## Search over pressure for a target volume per atom in InAlN2 (Pmn2_1)

At what pressure does the volume per atom of InAlN2 (Pmn2_1) come to 12.95 Å³, within 0.02 Å³? To answer this, we ran calculations with PBE in VASP 6.6.1 at a sequence of settings. The set of settings we were able to run comprises 0, 1.5, 3, 4.5 and 6 GPa and nothing else.

Our starting point was 0 GPa, where the calculation gave 13.08 Å³. Since pressure lowers the volume per atom, and the value found so far was too high, the search shifted to 1.5 GPa, where the result was 12.95 Å³. The result matches the target of 12.95 Å³ within the tolerance, and with two runs made the search was finished.